## Choosing the biaxial strain in the (0001) plane for SiSnC2 (P6_3mc) to reach a set minimum direct gap

The question here is at which biaxial strain in the (0001) plane the minimum direct gap of SiSnC2 (P6_3mc) reaches 2.057 eV, within 0.008 eV. We answer it with PBEsol calculations in Quantum ESPRESSO. Only the settings -2.4, -1.6, -0.8 and 0 % were available for the runs.

At 0 %, the starting point, the result is 2.218 eV. With the first run at the extreme setting and its value too high, there is no room to move outward. The search proceeds with −1.6 % and obtains 2.142 eV.

That moved in the right direction, though not far enough. Continuing to −2.4 % gives 2.059 eV. This is within the tolerance of the target, so the search ends here.